To determine the biaxial strain in the (001) plane that gives TiNb2VO8 (Pmmm) a maximum atomic spin moment of 1.25 μB (within 0.01 μB), I performed calculations with PBEsol in GPAW 26.7.0. Calculations are available only at the following settings: -1.5, 0, +1.5 and +3 %.

The run at 0 %, with which I began, gives 1.33 μB. The result exceeds the target. To learn which way to proceed, I ran a second calculation at -1.5 %, with the result 1.25 μB. The result falls within the tolerance, and two runs were enough to reach it.